### The band gap of crystals of the CdI2 type that contain chlorine: a screening for a specified value

Among 8 crystals of the CdI2 type that contain chlorine, a crystal with a band gap of 1.22 eV, within 0.09 eV, is sought. Candidates are calculated one after another with rVV10, using the unnamed code.

Values of the volume per atom from earlier calculations are available for all candidates and are collected below.

```
candidate  volume per atom (Å³)
TiCl2                      19.9
GeCl2                      25.9
FeCl2                      21.0
CoCl2                      20.7
VCl2                       21.7
SnCl2                      29.9
MnCl2                      22.8
MgCl2                      22.3
```

The choice of the next candidate is guided by earlier results for crystals of the CdI2 type that contain chlorine, in which a larger volume per atom is mostly accompanied by a larger band gap.

The first calculation concerns FeCl2. Its band gap comes out at 0.00 eV. As the value is too low, a candidate with a larger volume per atom is selected, namely MnCl2, with 22.8 Å³. Its result is 1.55 eV. The straight line defined by the two most recent results reaches the target at a volume per atom near 22.4 Å³. Accordingly, MgCl2 is calculated next, its volume per atom of 22.3 Å³ being the closest among those left. The result is 5.11 eV. With MgCl2, the search moved away from the target rather than toward it, in contradiction to the rule of thumb. Evidently more than the volume per atom is involved. The search is carried on from here. Since the value exceeds the target, the next candidate should have a smaller volume per atom. The calculation for VCl2, whose volume per atom is 21.7 Å³, gives 1.23 eV. The result matches the target of 1.22 eV within the tolerance, so this crystal is the one sought, found after four runs.